Using VASP with r2SCAN, we search for the biaxial strain in the (001) plane at which the volume per atom of NbAlCuRu (Pmmm) equals 14.80 Å³ to within 0.02 Å³. We are restricted here to a fixed set of settings, namely 0, +0.8, +1.6 and +2.4 %.

A first run at 0 % gives a value of 14.48 Å³. We know that stretching a crystal usually gives it more volume. With the current value too low, this points to +0.8 % as the next setting, and the run there gives 14.64 Å³. If we draw a straight line through the last two results, it meets the target near +1.60 %. We therefore run at +1.6 %, the closest available setting, and obtain 14.79 Å³. The run at +1.6 % gives 14.79 Å³, close enough to 14.80 Å³, and the search ends after three runs.